This report tracks a search: we vary the biaxial strain in the (001) plane for Ge3SnTeSe3 (Pm) until its volume per atom reaches 24.90 Å³ within 0.07 Å³, calculating with rev-vdW-DF2 in VASP 6.6.1. We restrict the search to -4.5, -3, -1.5 and 0 %, since the setup allows runs at these settings only.

Our first run uses -1.5 % and returns 25.34 Å³. The current value is too high, and stretching a crystal usually gives it more volume. The next run therefore uses -4.5 % and returns 24.47 Å³. Drawing a straight line through the last two results, we expect the target at about -3.0 %. The closest setting we can use is -3 %, which gives 24.89 Å³. The result matches 24.90 Å³ within the tolerance, and the search stops after three runs.